## The lattice parameter a of SiGe (wurtzite) as a function of share of Si replaced by Sn, with a search for a target value

Using PET-MAD-S 1.6 in UPET, I searched for the share of Si replaced by Sn that gives SiGe (wurtzite) a lattice parameter a of 4.2929 Å, within 0.0200 Å. The available settings are 0, 33.3, 66.7, 83.3 and 100 %, and I have no runs between them.

At 33.3 %, the first result is 4.0336 Å. Too low so far. Since a single run does not fix the direction, I run at 83.3 % as well and get 4.2551 Å.

That moved in the right direction but fell short, so the next run is at 100 %, further on, with 4.3359 Å. I could not find a setting within the tolerance. 83.3 % and 100 % are adjacent settings whose results bracket 4.2929 Å, yet both miss it. 83.3 % comes closest, at 4.2551 Å. Interpolating linearly between them puts the target at about 91 %.

For reference, here are all of these runs in the order in which I carried them out.

```
share replaced (%)   a (Å)
33.3                4.0336
83.3                4.2551
100                 4.3359
```